## Selecting from crystals that contain arsenic by minimum direct gap

Question: which of 9 crystals that contain arsenic has a minimum direct gap of 2.36 eV, within 0.10 eV? The minimum direct gap is calculated one candidate at a time with GLLB-SC in GPAW 26.7.0. The calculations used structures previously relaxed with LDA. The table lists the mean atomic mass, known beforehand, for each candidate.

| candidate | structure | mean atomic mass (u) |
|---|---|---|
| B3SbAs2 | Imm2 | 50.67 |
| In3AsP2 | P3m1 | 80.22 |
| ZnGeAs2 | I-42d | 71.96 |
| Al2AsP | P3m1 | 39.96 |
| Ga3AsP2 | P3m1 | 57.67 |
| Al2InAs3 | I-4m2 | 65.59 |
| Al3AsP2 | P3m1 | 36.30 |
| AlIn3As4 | Cm | 83.89 |
| GaAlAs2 | Cm | 61.64 |

Among crystals that contain arsenic, a higher mean atomic mass has mostly gone with a smaller minimum direct gap in earlier results. The search uses this to pick candidates.

The search starts at AlIn3As4, which gives a minimum direct gap of 0.95 eV. Too low. GaAlAs2, whose mean atomic mass is 61.64 u, is lower in mean atomic mass and gives 2.03 eV. Drawing a straight line through the last two results gives about 54.84 u for the mean atomic mass. Of those left, Ga3AsP2 (57.67 u) is nearest: 2.33 eV. This crystal meets the target within the tolerance. The search stops here.